Finding the pressure that gives NbMoO5 (Amm2) the volume per atom we want

Which pressure gives NbMoO5 (Amm2) a volume per atom of 13.83 Å³, to within 0.03 Å³? We find out by calculating with CHGNet 0.3.0 in the chgnet package. We can only run calculations at 0, 2, 4, 6 and 8 GPa, so those are the settings we have to work with.

Running first at 0 GPa, we get 14.17 Å³.

Right now we are too high. Here the physics helps: pressure lowers the volume per atom. That points us to 2 GPa, which gives 13.97 Å³.

If we draw a straight line through the last two points, it reaches the target near 3.4 GPa. We run the closest available setting, 4 GPa, and get 13.83 Å³.

That is within the tolerance, so we stop here after three runs.

Let's put every run in one table, in the order we made them.

```
pressure (GPa)	volume per atom (Å³)
0	14.17
2	13.97
4	13.83
```